The task is to find, among 11 crystals of three elements, a crystal whose density is 4.06 g/cm³, allowing a deviation of 0.20 g/cm³. We calculate the candidates one after another with PBEsol in Quantum ESPRESSO.

The following table lists the known mean atomic mass of each crystal.

| candidate | structure | mean atomic mass (u) |
|---|---|---|
| LiAgTe | half-Heusler | 80.8 |
| ScBS3 | I-4m2 | 30.4 |
| Ti3SiB2 | P6_3/mmc | 32.2 |
| AlB5Sb6 | P3m1 | 67.6 |
| YGa5N6 | P2/m | 43.5 |
| BaLiP | P6_3/mmc | 58.4 |
| TiIrSi2 | P2_1/m | 74.1 |
| Al2SnO5 | Cmcm | 31.6 |
| Ta4WN5 | P-6m2 | 97.8 |
| TiPbN2 | P4/nmm | 70.8 |
| Mn3Zn4W | P4/mmm | 76.3 |

Earlier results for crystals of three elements show that those with a higher mean atomic mass mostly have a higher density. We use this trend to guide our choice. Our starting candidate is AlB5Sb6, whose density is found to be 5.80 g/cm³. We are above the target, so we look for a lower mean atomic mass. The choice falls on BaLiP, with 58.4 u, which gives 3.92 g/cm³. With this result we have found the crystal we were looking for, and no further candidates need to be examined.